Finding a crystal with a set ionisation energy among films with (11-20) faces

Out of 12 films with (11-20) faces, we wanted the one whose ionisation energy is 5.369 eV, give or take 0.060 eV. Each candidate was calculated in turn with PBEsol, using VASP.

Previous calculations provide the band gap of all candidates, as follows:

```
candidate            crystal structure                    film  band gap (eV)
Ga4C3(11-20)                      R-3m                   6.7 Å           0.79
Pb5TeSeS3(11-20)                   R3m                   6.4 Å           0.56
GaIn4As5(11-20)                    R3m                   4.2 Å           1.50
Zn3Te2S(11-20)                    P3m1                   4.1 Å           2.57
BaCaF4(11-20)                     R-3m                   6.2 Å           5.37
Zn2CdHgS4(11-20)                  P3m1                   7.9 Å           1.78
CdSnP2(11-20)                     P3m1                   4.2 Å           1.53
In20As3P15N2(11-20)                  –  10 Å, N at the surface           0.76
CdO(11-20)                    wurtzite                   5.5 Å           0.88
ZnGeN2(11-20)                      R3m                   8.0 Å           0.43
Al3As2P(11-20)                    P3m1                   7.9 Å           1.11
AlGa2SbP2(11-20)                  P3m1                   8.0 Å           0.84
```

Earlier results for films with (11-20) faces show that those with a larger band gap mostly have a higher ionisation energy. That gives a sensible way to choose which candidate to try.

1. The search begins with GaIn4As5(11-20). Its ionisation energy is 5.152 eV.
2. Too low, so the next choice is a crystal whose band gap is larger. That is Zn2CdHgS4(11-20), at 1.78 eV, and it comes out at 5.960 eV.
3. This is more than the target, which points toward a smaller band gap. CdSnP2(11-20), with 1.53 eV, gives 5.569 eV.

So the search ends here with no hit. It is worth seeing how that conclusion is reached. The results and the guiding rule together say the wanted crystal should have a band gap between 1.50 eV and 1.53 eV, and when I checked the candidates we had not run yet, none of them fell between those values. The closest result was CdSnP2(11-20)'s, at 5.569 eV.